The question is at which biaxial strain in the (001) plane the in-plane stress of AlN (zinc blende) reaches 2.255 GPa, within 0.400 GPa. This is answered by calculations with PBE in CP2K 2026.2. It should be kept in mind that calculations are possible at -1.6, -0.8, +0.8 and +1.6 % and at no other settings.

At -1.6 %, a value of -4.716 GPa is obtained. The value so far is too low. Since more stretching needs more tensile stress, the next run uses +0.8 %, which gives 2.110 GPa. This falls within the tolerance, so the search is complete after two runs.